Calculations with r2SCAN in Quantum ESPRESSO 7.5 were used to find the strain along [1-100] under uniaxial stress at which the band gap of HfSiC2 (P3m1) is 1.33 eV, within 0.01 eV. The structures had been relaxed with PBEsol beforehand. The setting can only take the values -2.4, -1.6, -0.8 and 0 %.

A first run at −2.4 % yields 1.23 eV.

Result of the first run is too low, and it was taken at the outermost setting. The search therefore continues on the only side left, with −0.8 %, giving 1.33 eV. That is within the tolerance of the target, so the search stops here after two runs.